Calculations with FLEUR at the revPBE level were used to find the biaxial strain in the (0001) plane for which the minimum direct gap of MoS2 (P6_3/mmc) lies within 0.008 eV of 1.649 eV. The structures used here had previously been relaxed with PBE+D3(BJ). Only a fixed set of settings could be run, namely -0.5, 0, +0.5 and +1 %.

A first run at +1 % resulted in 1.595 eV. At the extreme setting used first, the result came out too low. This left settings on one side only, and the following run, at +0.5 %, gave 1.649 eV. The result meets the target of 1.649 eV within the tolerance, which ended the search after two runs.